### A screen of antimony-doped crystals by maximum gap near the Fermi level

This page records a search among 8 antimony-doped crystals for a maximum gap near the Fermi level of 1.059 eV (tolerance 0.060 eV). Each candidate was calculated individually with PBEsol as implemented in the unnamed code.

The distance to the site's neighbours of each candidate is known from earlier calculations and is listed in the table below.

| candidate | crystal structure | defect | mean distance to neighbours (Å) |
|---|---|---|---|
| MgSiO3 | C2/c | Sb-doped, cell of 60 atoms | 1.9869 |
| Na2Ge3P3 | C2/m | Sb-doped, cell of 48 atoms | 2.6522 |
| Cd2SiGeO6 | R3 | Sb-doped, cell of 40 atoms | 2.0210 |
| ScInSi2O7 | C2 | Sb-doped, cell of 33 atoms | 2.0164 |
| ZnO | wurtzite | Sb-doped, cell of 36 atoms | 2.1576 |
| La2MgGeO6 | R-3 | Sb-doped, cell of 70 atoms | 2.0733 |
| Na2In3AgS6 | C2/m | Sb-doped, cell of 36 atoms | 2.8859 |
| Zn2PN3 | Cmc2_1 | Sb-doped, cell of 36 atoms | 2.3059 |

Among antimony-doped crystals, a larger distance to the site's neighbours has in earlier results mostly gone together with a smaller maximum gap near the Fermi level, and the search makes use of this.

1. A first calculation on Sb-doped La2MgGeO6 yields 3.398 eV.
2. As the result exceeds the target, the search moves to a larger distance to the site's neighbours. The next candidate, Sb-doped Na2In3AgS6 (2.8859 Å), yields 0.416 eV.
3. Linear estimate from the last two points: target at a distance to the site's neighbours of about 2.7107 Å. Closest remaining candidate: Sb-doped Na2Ge3P3, at 2.6522 Å. Result: 1.009 eV.

The result falls within the tolerance, so this crystal is the one that was looked for, and the search ends after three runs.